Which biaxial strain in the (100) plane brings the mean nearest-neighbour distance of As2Te2S (C2/m) to 2.6386 Å, give or take 0.0010 Å? The answer comes from PBE+D3(BJ) calculations in VASP 6.6.1. Results are available for -1.2, 0, +1.2 and +2.4 %, and nowhere in between.

A first calculation at 0 % yields 2.6267 Å. The value so far is too low. Since stretching a crystal usually moves its atoms apart, the next run uses +2.4 %, which gives 2.6386 Å. Since this lies within the tolerance of the target, no further runs are needed.